Biaxial strain in the (001) plane needed for a given mean nearest-neighbour distance in Si2SnC3 (Cm)

Runs with PBE in the unnamed code are used to find the biaxial strain in the (001) plane at which Si2SnC3 (Cm) reaches a mean nearest-neighbour distance of 1.927 Å. A deviation of up to 0.001 Å is accepted. We can run at -1.5, -0.75, 0, +0.75 and +1.5 %. No other settings are possible.

The search begins with a run at 0 %, which gives 1.935 Å. So far the result is too high. Since stretching a crystal usually moves its atoms apart, the next run uses -1.5 %. The result is 1.919 Å. Drawing a straight line through the last two results gives about -0.75 %. The nearest setting we can use is -0.75 %. There the value is 1.927 Å. The tolerance is met, so the search ends. It took three runs in total.